Finding the pressure at which ReMoSe3S (P3m1) reaches a target lattice parameter c

Calculations with PBE+D3(BJ) in GPAW are used to determine the pressure at which the lattice parameter c of ReMoSe3S (P3m1) equals 12.3262 Å, within a tolerance of 0.0200 Å. Each run must use one of the following settings: 0, 1, 2 and 4 GPa.

At 0 GPa, the calculation yields 12.4298 Å.

Because the current value is too high and pressure usually shortens the lattice parameters, the setting is moved accordingly. The run at 1 GPa gives 12.3230 Å.

This agrees with the target of 12.3262 Å within the tolerance, which concludes the search after two runs.

If one interpolates between the runs, the value 12.3262 Å itself corresponds to a setting of about 0.97 GPa.